The study searches 8 crystals of two elements for one with a maximum zone-centre phonon frequency without LO shift of 429.6 cm⁻¹, within 9.0 cm⁻¹. We compute the maximum zone-centre phonon frequency without LO shift for one candidate after another, using GFN1-xTB in tblite.

The known mean atomic mass of all candidates appears in the table below.

```
candidate	structure	mean atomic mass (u)
WS2	R3m	83
CoRu7	Amm2	96
Ge5Sn3	P-43m	90
SiGe	Ama2	50
TiC	P6_3mc	30
NbW6	C2/m	171
Ge7Pb	Pmm2	89
GeSn9	R3m	114
```

Earlier work on crystals of two elements shows the maximum zone-centre phonon frequency without LO shift mostly falling as the mean atomic mass rises, so candidates with a higher mean atomic mass are expected to have a lower maximum zone-centre phonon frequency without LO shift. CoRu7 comes first and gives 222.0 cm⁻¹. The value falls short, so we move to SiGe, with a lower mean atomic mass of 50 u. It returns 429.5 cm⁻¹. That matches the target of 429.6 cm⁻¹, and the search stops after two runs.